Searching crystals of space group I-42m for a specified band gap

This search looks for a crystal with a band gap of 1.3 eV, within 0.1 eV, among 11 crystals of space group I-42m. Each candidate is calculated separately with LDA as implemented in GPAW 26.7.0.

The volume per atom of each candidate is known from earlier calculations and is listed below.

```
candidate   volume per atom (Å³)
Ga4GeSb2Se                25.396
Zn2AlAgSe4                22.413
CdAu2SnS4                 22.965
YScAl2O6                   9.405
NaAg2BiS4                 24.410
Rb2GaInSe4                27.042
Be2SiSnN4                  9.375
Ga3AlAs4                  22.346
In4GeSb2Se                30.715
Al4GeSb2Se                25.738
In4As3P                   26.530
```

Among crystals of space group I-42m, a larger volume per atom has in earlier results mostly gone with a smaller band gap, and the choice is made accordingly.

1. The first candidate is NaAg2BiS4, with a calculated band gap of 0.0 eV.
2. With the value too low, the next choice is Ga3AlAs4, whose volume per atom of 22.346 Å³ is smaller. The calculation gives 0.8 eV.
3. The result is too low. The next candidate therefore has a smaller volume per atom: YScAl2O6, at 9.405 Å³, which gives 3.0 eV.

The search concludes with no crystal identified. By the guiding rule and the values obtained in three runs, the volume per atom of the wanted crystal should lie between 9.405 Å³ and 22.346 Å³. Among the candidates not yet tried, none has a volume per atom in that range. Of the results, Ga3AlAs4 came closest, at 0.8 eV.